# Tuning the maximum zone-centre vibration frequency of Al4As3P (P-43m) through the share of As replaced by Sb

I wanted to find the share of As replaced by Sb at which Al4As3P (P-43m) has a maximum zone-centre vibration frequency of 362.39 cm⁻¹ (tolerance 2.00 cm⁻¹), so I ran VASP 6.6.1 with PBEsol at several settings. Runs are possible only at 0, 33.3, 66.7 and 100 %.

I began with 0 %, which gave 395.05 cm⁻¹.

The value from my first run was too high, and that run had used the last setting available in that direction. That left one side only, so I tried 33.3 % and got 387.99 cm⁻¹.

That moved toward the target, though not enough. I continued to 66.7 % and got 371.04 cm⁻¹.

The direction was right but the step too small, so the next run was at 100 %, which gave 362.89 cm⁻¹.

That falls within the tolerance, so I did not need further runs. It took four runs in all.